### Control of the minimum direct gap of ZnS (R3m) through the biaxial strain in the (0001) plane

At which biaxial strain in the (0001) plane does the minimum direct gap of ZnS (R3m) come to 1.81 eV, within 0.02 eV? We answered this with PBEsol calculations in VASP 6.6.1. Only 0, +1.5, +3 and +4.5 % are available as settings for the runs.

Starting at +1.5 %, we obtain 1.98 eV. Since the result is too high, we tried 0 % to see the trend. It gives 2.11 eV.

A straight line through the last two runs reaches the target at about +3.5 %. The nearest available setting is +3 %, which gives 1.82 eV. This meets the target within the tolerance. The search required three runs.